Runs with PET-MAD-S 1.6 in UPET were made to find the biaxial strain in the (001) plane at which Si3GeSnPbN8 (Pm) had a mean nearest-neighbour distance of 1.795 Å, within 0.001 Å. Runs were possible only at the following settings: -2, -1, 0, +1 and +2 %.

The search began at 0 %, which gave 1.797 Å. At this point the result was too high. It is known that stretching a crystal usually moves its atoms apart. The search therefore moved to -1 %, which gave 1.795 Å. This value was accepted as within the tolerance, which ended the search.